Strain along [010] under uniaxial stress required for a given volume per atom in FeCoF4 (Cmmm)

The aim is the strain along [010] under uniaxial stress giving FeCoF4 (Cmmm) a volume per atom of 12.229 Å³, within 0.006 Å³, found by PBE calculations in GPAW. The computed data cover only the settings -2.4, -1.6, -0.8 and 0 %.

A first calculation at 0 % yields 12.271 Å³. The result is too high, and because stretching a crystal usually gives it more volume, the correction points toward −1.6 %. The run there gives 12.186 Å³. A linear estimate places the target at about −0.79 %. The run at the nearest setting, −0.8 %, yields 12.231 Å³. This is within the tolerance of the target, and the search ends.